Searching crystals that contain antimony for a chosen density

The task is to find which of 11 crystals that contain antimony comes to a density of 5.874 g/cm³, allowing 0.100 g/cm³. The candidates are calculated with rVV10 in the unnamed code, one at a time. Each candidate's mean atomic mass is known in advance and appears in the table below.

```
candidate    structure  mean atomic mass (u)
AlB3Sb4           C2/m                    68
Sb2S3             R-3m                    68
Bi4Sb2Te9         C2/m                   149
SnSb2Te2Se2        R3m                   111
GeBiSbTe4         R-3m                   131
GeBi2Sb2Se7       P3m1                   107
SnSb2Te2Se2         Cm                   111
ReSbBr           P-6m2                   129
Ga3Sb2As3N4       P3m1                    61
GaAuSb2Te5       P-3m1                   128
B4SbN3            C2/m                    26
```

For crystals that contain antimony, previous calculations suggest that a higher mean atomic mass usually goes together with a higher density. The search made use of this trend.

1. The first calculation is for GeBiSbTe4 and gives 6.523 g/cm³.
2. The result lies above the target, so SnSb2Te2Se2 (R3m) is tried next, as its mean atomic mass is lower (111 u). It gives 5.866 g/cm³.

This matches the target of 5.874 g/cm³ within the tolerance, so the search among the crystals ends here.